This search targets a change in volume per atom of 1.952 %, within 0.010 %, among 9 cadmium-doped crystals that contain phosphorus. Each candidate is calculated separately with GFN1-xTB in tblite 0.8.0. Previous calculations provide the following values of distance to the site's neighbours for the candidates:

```
candidate   crystal structure                      defect  mean distance to neighbours (Å)
Ga2InAs2P                P3m1  Cd-doped, cell of 24 atoms                           2.6429
AlP               zinc blende  Cd-doped, cell of 32 atoms                           2.6955
Al2AsP                  P-4m2  Cd-doped, cell of 32 atoms                           2.6828
Al5As4P                   R3m  Cd-doped, cell of 30 atoms                           2.6832
Al2Ga2AsP3               Fmm2  Cd-doped, cell of 32 atoms                           2.6627
Al4GaP5                   R3m  Cd-doped, cell of 30 atoms                           2.6877
Al4As3P                  Pmm2  Cd-doped, cell of 32 atoms                           2.6810
GaInP2                    R3m  Cd-doped, cell of 28 atoms                           2.6281
Al3As2P                  Imm2  Cd-doped, cell of 30 atoms                           2.6863
```

The choice of the next candidate follows a trend seen in earlier results for cadmium-doped crystals that contain phosphorus: a larger distance to the site's neighbours mostly accompanies a larger change in volume per atom.

The first candidate is Cd-doped AlP, with a change in volume per atom of 2.010 %. Too high: the next candidate needs a smaller distance to the site's neighbours. Cd-doped Al3As2P, at 2.6863 Å, yields 2.215 %. The rule of thumb fails for Cd-doped Al3As2P, whose result moved away from the target. The distance to the site's neighbours alone does not decide the outcome. Since the value lies above the target, we choose Cd-doped Al4As3P, a crystal with a smaller distance to the site's neighbours (2.6810 Å). It returns 1.958 %. The search concludes with this crystal, which matches the target.